Which of these 15 crystals that contain molybdenum has an effective hole mass of 0.924 mₑ, to within 0.020 mₑ? We find out by calculating candidates one after another with LDA in SIESTA. We did not relax the structures in this step. That had already been done with PBE+D3(BJ).

Here is the minimum direct gap of each candidate, taken from earlier calculations:

| candidate | minimum direct gap (eV) |
|---|---|
| W3MoTe3Se4S (Pm) | 0.83 |
| Mo2SeS3 (P3m1) | 1.39 |
| Mo3SeS5 (Cm) | 1.31 |
| Mo3TeSe4S (Cm) | 1.18 |
| W3MoS8 (Imm2) | 1.55 |
| WMoTeS3 (P3m1) | 1.24 |
| WMoTe2Se2 (Pm) | 1.15 |
| WMoSeS3 (Cm) | 1.36 |
| Mo4Te3Se2S3 (Pm) | 0.93 |
| MoSeS (P6_3mc) | 1.59 |
| Mo4Se7S (P3m1) | 1.09 |
| MoTeSe (R3m) | 1.39 |
| WMoO4 (P-3m1) | 1.22 |
| WMoSe3S (P3m1) | 1.11 |
| WMo2SeS5 (P3m1) | 1.53 |

The choice is guided by earlier results for crystals that contain molybdenum, where a larger minimum direct gap usually came with a smaller effective hole mass. The first candidate is Mo2SeS3, and its effective hole mass comes out at 0.756 mₑ. Below target, so on to WMoTeS3, where the minimum direct gap is smaller (1.24 eV). It gives 0.828 mₑ. Linear estimate from the last two results: a minimum direct gap of about 1.04 eV. Among the candidates left, Mo4Se7S is closest (1.09 eV) and gives 1.042 mₑ. A linear estimate from the last two points lands at about 1.17 eV for minimum direct gap. The closest remaining candidate is Mo3TeSe4S (1.18 eV), which gives 0.921 mₑ. That matches the target of 0.924 mₑ, and the search ends with this crystal.